Goal: a Debye temperature of 115.4 K, within 10.0 K, among 10 crystals of space group Imm2. Method SevenNet-l3i5, program SevenNet 0.13.0, one crystal per run. From earlier calculations, volume per atom is already available for each candidate:

| candidate | volume per atom (Å³) |
|---|---|
| CoCu3Pt3 | 13.482 |
| NbIr2RuO8 | 11.264 |
| Zr3Mn3Ir3Si2Ge | 14.704 |
| Al4Ag3AuO8 | 11.463 |
| NbSi2C3 | 11.566 |
| Al5Sb2As2P | 25.610 |
| Hf2Ti2VN5 | 10.365 |
| Mg2Hg3O5 | 15.886 |
| ZnCdHgSe3 | 28.045 |
| Ag4Au4Sn | 18.721 |

Guide for the search: in earlier results for crystals of space group Imm2, Debye temperature mostly falls as volume per atom rises, a larger volume per atom going with a lower Debye temperature.

The first candidate, CoCu3Pt3, gives 224.8 K. Above target. The next candidate, Ag4Au4Sn, has a larger volume per atom of 18.721 Å³ and returns 115.1 K. This is the crystal sought. Search closed.